**Finding the biaxial strain in the (001) plane that gives Fe2Ni (C2/m) the wanted in-plane stress**

At which biaxial strain in the (001) plane does the in-plane stress of Fe2Ni (C2/m) reach 1.263 GPa, within 0.100 GPa? We answer this with PBEsol calculations in the unnamed plane-wave code. Only -1, -0.5, +0.5 and +1 % are available as settings for the runs.

We begin with -1 %, which gives -2.519 GPa. So far the result is too low. We know that more stretching needs more tensile stress, so the next run uses +0.5 % and gives 0.992 GPa. We keep going the same way and try +1 %, which gives 1.712 GPa. We find no setting that hits 1.263 GPa. The results for +0.5 % and +1 % sit on either side of it, both outside the tolerance. Of the two, +0.5 % is closer, with 0.992 GPa. A straight line through both results crosses 1.263 GPa near +0.69 %.